Runs with PET-MAD-S 1.6+D3(BJ) in UPET 0.3.1 are used to find the share of Cl replaced by Br that brings the lattice parameter c of CdCl2 (R-3m) to 18.853 Å, within 0.070 Å. Calculations are available only at 0, 33.3, 50, 83.3 and 100 %.

At 0 %, the first run gives 17.464 Å.

Too low at the end of the range: the first run leaves only one side to search. Running 50 % next gives 18.315 Å.

A straight line through the last two runs reaches the target at about 82 %. The nearest available setting, 83.3 %, gives 18.684 Å.

A linear estimate from the last two runs puts the target near 99 %. The closest available setting is 100 %, which gives 18.847 Å.

This is within the tolerance, so the search ends after four runs.

The complete set of runs, in chronological order, is given in the table.

```
share replaced (%)   c (Å)
0                   17.464
50                  18.315
83.3                18.684
100                 18.847
```